**Setting the volume per atom of Si2GeSnO8 (P2/m) by strain along [010] under uniaxial stress**

The aim here is to find the strain along [010] under uniaxial stress at which Si2GeSnO8 (P2/m) has a volume per atom of 9.52 Å³, give or take 0.01 Å³. Each run uses rigid-ion Morse in LAMMPS. For this, the options are 0, +1, +2 and +3 %, with nothing outside that list.

The first run, at 0 %, gives 9.45 Å³. +1 % comes next, because the value is too low and stretching a crystal usually gives it more volume. This run gives 9.49 Å³.

By a linear estimate from the last two points, the target sits at about +1.7 %. The run at +2 %, the closest available, gives 9.52 Å³. That falls within tolerance, which finishes the search in three runs.